Searching crystals that contain titanium for a target density

Question: which of 13 crystals that contain titanium reaches a density of 5.7 g/cm³, within 0.3 g/cm³? I answer it one calculation at a time, with PET-MAD-S 1.6 in UPET 0.3.1.

The mean atomic mass is known in advance for all candidates:

| candidate | mean atomic mass (u) |
|---|---|
| Ti4CN (Cmmm) | 36.25 |
| Ba3ZrTi2O9 (P4/mmm) | 49.53 |
| ZrTi4N5 (Immm) | 35.27 |
| Ti2NbRu4W (Pmmm) | 97.09 |
| ZrHfTi2W8 (P3m1) | 153.01 |
| TiC (P6_3/mmc) | 29.94 |
| TiWC2 (R-3m) | 63.93 |
| TiNbCN (P-6m2) | 41.70 |
| NaLi2TiCuSe4 (P-42m) | 51.57 |
| TiTaNbN3 (Imm2) | 60.62 |
| LaTiNO2 (I2_12_12_1) | 46.56 |
| TiTaNb2Co4 (Amm2) | 81.30 |
| TiCrBi2O8 (I-4) | 53.82 |

Among crystals that contain titanium, a higher mean atomic mass has mostly gone with a higher density in earlier results. This guides my choice. Starting with TiWC2: 10.4 g/cm³. Too high. Moving to a lower mean atomic mass, the next choice is TiC (29.94 u), which yields 4.1 g/cm³. A straight line through the last two results puts the target at a mean atomic mass of about 38.57 u. Of those left, Ti4CN comes nearest, at 36.25 u. It gives 4.7 g/cm³. Below target. The next choice is LaTiNO2, with a higher mean atomic mass of 46.56 u, giving 6.3 g/cm³. Linear estimate: the target lies near a mean atomic mass of 42.69 u. The closest remaining candidate is TiNbCN (41.70 u), which gives 5.6 g/cm³. This crystal meets the target. Done after five runs.